### Determination of the share of Be replaced by Mg that yields a prescribed volume per atom in BeTe (zinc blende)

The aim is a volume per atom of 30.352 Å³ for BeTe (zinc blende), with a tolerance of 0.600 Å³. The required share of Be replaced by Mg is located by a series of PBEsol calculations in VASP. The settings considered here are restricted to 0, 25, 75 and 100 %.

The first run, at 25 %, yields 24.789 Å³. Since the value is too low and the direction of change is not yet known, a second calculation is carried out at 0 %, yielding 22.094 Å³. From a straight line through the two most recent results, the target is expected at about 77 %. The run is made at 75 %, the nearest available setting, and gives 30.269 Å³. The result is therefore sufficiently close to the target of 30.352 Å³, and no further runs were needed.